I wanted to find the biaxial strain in the (001) plane at which the volume per atom of SrCaRu2O6 (I-42m) reaches 12.00 Å³, within 0.01 Å³, using PBE calculations in VASP 6.6.1. The available settings are limited to -0.5, 0, +0.5 and +1 %, and I have no runs at any other value.

I began with a run at 0 %, which gave 12.08 Å³.

At this point the result is too high. I know that stretching a crystal usually gives it more volume, so the next setting to try is -0.5 %. It gave 12.00 Å³.

The result lies within the tolerance of the target, so no further runs are needed.